### Looking through crystals of space group P6_3/mmc for a given density

Of 13 crystals of space group P6_3/mmc, I want the one whose density is 6.416 g/cm³, within 0.400 g/cm³. Calculations with PBE in the unnamed plane-wave code are done for one candidate at a time. For all candidates the mean atomic mass is known in advance:

```
candidate  mean atomic mass (u)
VHg2                     150.71
BaBr3                     94.26
TaAs                     127.94
SnSe3                     88.91
TiW4                     156.65
TiAl3                     32.20
NbPbI                    142.34
BaSr2                    104.19
KCl                       37.27
Ti4Ta                     74.48
SiGe2                     57.78
Ga2Tl                    114.61
SiAs3                     63.21
```

Among crystals of space group P6_3/mmc, the mean atomic mass and the density have mostly risen together in earlier results: where the mean atomic mass is higher, the density is usually higher. The search uses this as a guide.

1. The calculation for TiAl3, the first candidate, gives 3.382 g/cm³.
2. Since the value is too low, a higher mean atomic mass is needed. SiAs3 has 63.21 u and gives 3.353 g/cm³.
3. The result for SiAs3 moved away from the target, against the rule of thumb, so mean atomic mass is not all that matters. The search continues. Since the value is too low, a higher mean atomic mass is needed. SnSe3 has 88.91 u and gives 6.374 g/cm³.

With this, the crystal that meets the target of 6.416 g/cm³ is found, and the search ends.